Searching lithium vacancies for a wanted defect formation energy

Among 9 lithium vacancies, I searched for one with a defect formation energy of 2.85 eV, to within 0.20 eV, calculating candidates one by one with PBEsol in VASP 6.6.1.

Earlier calculations give the following outward shift of the neighbours for the candidates:

```
candidate,crystal structure,defect,mean outward shift of neighbours (Å)
LiCoO2,R-3m,"Li vacancy, cell of 27 atoms",0.0
LiIO3,P6_3,"Li vacancy, cell of 29 atoms",0.1
LiGa2Cd,P2/m,"Li vacancy (site 2 of 2), cell of 23 atoms",-0.1
LiAg3O2,Ibam,"Li vacancy, cell of 23 atoms",0.2
Li2NbSbO6,R-3,"Li vacancy, cell of 39 atoms",0.1
LiPd2Ge,Heusler,"Li vacancy, cell of 31 atoms",0.0
LiBO2,P2_1/c,"Li vacancy, cell of 31 atoms",0.1
Li3CrO4,Pmn2_1,"Li vacancy (site 2 of 2), cell of 31 atoms",0.1
Li11Mg,P-6m2,"Li vacancy (site 3 of 6), cell of 47 atoms",0.0
```

Earlier results for lithium vacancies show that those with a larger outward shift of the neighbours mostly have a higher defect formation energy. I use this to guide the choice.

For the Li vacancy in Li2NbSbO6, the first candidate, I get 5.13 eV. Too high, so I move to a smaller outward shift of the neighbours and pick the Li vacancy in LiCoO2 (0.0 Å). The result is 2.81 eV. So this is the one, found after two runs.